**Looking among crystals that contain niobium for one with a given formation energy**

Among 13 crystals that contain niobium, which one reaches a formation energy of −1.4200 eV/atom, within 0.0500 eV/atom? Candidates are calculated one by one with optB88-vdW in VASP.

From earlier calculations, the volume per atom of each candidate is already known:

| candidate | structure | volume per atom (Å³) |
|---|---|---|
| HfNb2N3 | I4/mmm | 11.362 |
| NbIr | P4/mmm | 16.085 |
| NbSnS4 | P-6m2 | 21.311 |
| NbSi | Cmmm | 16.180 |
| TiNbAl2 | Heusler | 16.476 |
| ZrNb3N4 | P-6m2 | 11.057 |
| KLiNb2O6 | R3 | 12.743 |
| TiNbN2 | P-6m2 | 10.521 |
| TiNbRu2 | Heusler | 15.330 |
| Nb3B2C | Amm2 | 12.337 |
| HfTa2NbGa2Co6 | P3m1 | 13.391 |
| TaNbC2 | R-3m | 11.384 |
| Ti7NbC4 | R3m | 13.426 |

For crystals that contain niobium, earlier results suggest that a larger volume per atom usually comes with a higher formation energy, so the choice follows that trend.

Starting with HfTa2NbGa2Co6, the result is −0.3182 eV/atom. Since the result is above the target, I picked TiNbN2, with a smaller volume per atom of 10.521 Å³, and got −1.4435 eV/atom. So TiNbN2 does it, giving −1.4435 eV/atom, after two runs.